**Which of the sheets that contain selenium has the electron affinity I want?**

Among 12 sheets that contain selenium I want to find one with an electron affinity of 4.43 eV, within 0.05 eV. The electron affinity is computed with PBE in GPAW 26.7.0 for one candidate after another. Earlier calculations give me the band gap for each candidate, as follows.

```
candidate      band gap (eV)
ZrSnSe2S2               0.00
Pt3Se4S2                1.47
Hf4Te3Se2S3             0.00
As4SeS5                 2.15
CrMoGe2Se6              0.18
Bi2As2TeSe3S2           0.32
Bi4Se3O3                0.68
ZrHf2TeSe5              0.16
As4Se5S                 1.81
AlGaIn2Te2Se2           0.47
InGeSbSe4               0.51
ZrHf2Se3S3              0.75
```

Among sheets that contain selenium, a larger band gap has mostly gone with a smaller electron affinity in earlier results, so I let that steer the search.

For As4SeS5, the first candidate, I find 3.75 eV. The value falls short, so I look for a smaller band gap and pick Pt3Se4S2, at 1.47 eV. Its result is 4.42 eV. That meets the target 4.43 eV within the tolerance, so the search ends with this crystal.